# Target defect formation energy among zirconium vacancies

Which of 11 zirconium vacancies has a defect formation energy of 15.87 eV, within 0.50 eV? I calculate the defect formation energy with PBEsol in the unnamed code, one candidate at a time. From earlier calculations, I already have the outward shift of the neighbours for every candidate:

```
candidate,crystal structure,defect,mean outward shift of neighbours (Å)
Zr2PtIr3Si4,P-4m2,"Zr vacancy, cell of 29 atoms",0.0
Zr2HfTiO8,C222,"Zr vacancy, cell of 35 atoms",0.2
ZrTiSi4,Amm2,"Zr vacancy, cell of 29 atoms",-0.1
Zr2HfTaS8,–,"Zr vacancy (site 1 of 2), sheet, cell of 23 atoms",0.0
Zr2WSi2,P4/mbm,"Zr vacancy, cell of 29 atoms",-0.1
Y2Zr2O7,Fd-3m,"Zr vacancy, cell of 43 atoms",0.1
ZrZn3Ni2,P6/mmm,"Zr vacancy, cell of 35 atoms",0.0
ZrTaC2,R-3m,"Zr vacancy, cell of 27 atoms",0.1
Zr3NbN4,Cmmm,"Zr vacancy (site 1 of 2), cell of 31 atoms",0.1
Zr5C3N2,R-3m,"Zr vacancy (site 2 of 3), cell of 39 atoms",0.1
Ba4Zr3SnO12,P4/mmm,"Zr vacancy (site 1 of 2), cell of 39 atoms",0.1
```

For zirconium vacancies, a larger outward shift of the neighbours has mostly gone with a higher defect formation energy in earlier results, and this guided my choice.

I start with the Zr vacancy in Zr2HfTiO8, whose defect formation energy comes out at 17.05 eV. To bring the value down, I pick the Zr vacancy in Y2Zr2O7, with a smaller outward shift of the neighbours (0.1 Å), and get 16.00 eV. With this result, the search is complete. This is the crystal I was after.